# Which of the crystals that contain selenium has the wanted effective hole mass

This exercise looks for an effective hole mass of 0.222 mₑ, within 0.010 mₑ, among 9 crystals that contain selenium. Candidates are run one after the other with PW91 in VASP. Earlier calculations give the minimum direct gap for every candidate. These values are collected in the following table.

| candidate | minimum direct gap (eV) |
|---|---|
| Cd2SnPb2Se5 (R3m) | 0.5 |
| Li2Se (antifluorite) | 3.4 |
| Li2TaNbSe6 (R3) | 0.5 |
| CdSe (zinc blende) | 0.5 |
| PbSe (rock salt) | 0.4 |
| Zn3TeSeS (P3m1) | 0.3 |
| Zn6Te2Se3S (P3m1) | 0.3 |
| ZnSe (zinc blende) | 1.1 |
| Mg2Zn4Se5S (P3m1) | 1.5 |

Earlier results for crystals that contain selenium suggest a rule. Those with a larger minimum direct gap mostly show a larger effective hole mass, and this steers the choice.

Starting with Zn3TeSeS, we get 0.205 mₑ. The value is too low. PbSe, with a larger minimum direct gap of 0.4 eV, comes next and gives 0.125 mₑ. Against expectation, PbSe moved the result away from the target. The minimum direct gap alone does not decide, and the search continues. Since the value is below the target, the next choice is ZnSe, whose minimum direct gap is larger at 1.1 eV. The result is 0.217 mₑ. With this result the target of 0.222 mₑ is met, and the search among the crystals is complete.